The target is a maximum zone-centre phonon frequency without LO shift of 304.52 cm⁻¹, with a tolerance of 6.00 cm⁻¹. The candidates are 11 crystals that contain sulfur. The maximum zone-centre phonon frequency without LO shift comes from PET-MAD-S 1.6+D3(BJ) calculations in UPET, one crystal at a time.

Earlier calculations give the volume per atom of each candidate. They are listed below.

```
candidate   structure  volume per atom (Å³)
SnS2         P4_2/nmc                 25.62
Cd6TeSe2S3         Cm                 27.51
Ga4Te2SeS        P3m1                 26.47
NbReMo2S8        Imm2                 18.07
GaIn3Se2S2       P3m1                 26.54
BeAl2P2S        P-6m2                 18.37
Ga4TeSeS2        P3m1                 24.16
Mg5Te4S         I-4m2                 30.61
SnSeS            P3m1                 24.39
TiSnS4           P3m1                 21.26
Zr2Hf3S10        C2/m                 22.49
```

The choice is guided by earlier results for crystals that contain sulfur. In these, a larger volume per atom mostly comes with a lower maximum zone-centre phonon frequency without LO shift.

The search starts with SnS2. The result is 381.51 cm⁻¹. This is too high. A crystal with a larger volume per atom is next: Cd6TeSe2S3, with 27.51 Å³. It gives 287.94 cm⁻¹. Linear estimate from the last two results: volume per atom of about 27.18 Å³. Nearest remaining candidate: GaIn3Se2S2, at 26.54 Å³. Result: 298.37 cm⁻¹. By a straight line through the last two results, the target lies at a volume per atom of about 25.97 Å³. Among those not yet calculated, Ga4Te2SeS is closest, with 26.47 Å³. Its result is 308.49 cm⁻¹. This crystal is the match. The search took four runs.